Question: which of 10 crystals of space group Cmmm that contain oxygen has a band gap of 1.3 eV, within 0.1 eV? The band gap is calculated with PBEsol in VASP, one candidate at a time. Below is the formation energy for each candidate, taken from earlier calculations.

\begin{tabular}{lr}
\hline
candidate & formation energy (eV/atom) \\
\hline
Ca3Zr2HfO9 & -3.284 \\
VAlO4 & -2.609 \\
BaTi3Pb2O9 & -2.672 \\
Ba3Zr2HfO9 & -3.427 \\
RhWS2O2 & -0.890 \\
NbV3O8 & -2.552 \\
NbVSe2O2 & -1.500 \\
Ba2SrTi3O9 & -3.265 \\
Sr3Zr2HfO9 & -3.398 \\
VTeO & -1.227 \\
\hline
\end{tabular}

In crystals of space group Cmmm that contain oxygen, the band gap is mostly smaller where the formation energy is higher. Earlier results show this, and we use it to choose. The first candidate is VAlO4. Its band gap comes out at 0.1 eV. Since the result is too low, the next candidate has a lower formation energy. This is Ba3Zr2HfO9, with -3.427 eV/atom. Its result: 3.2 eV. The last two results define a straight line. It meets the target near a formation energy of -2.926 eV/atom. Closest left: BaTi3Pb2O9, at -2.672 eV/atom, giving 1.6 eV. Summary of the search. Expected range of the formation energy: -2.672 eV/atom to -2.609 eV/atom. Untried candidates in that range: none. Closest result: BaTi3Pb2O9, with 1.6 eV. The search ends without finding the wanted crystal.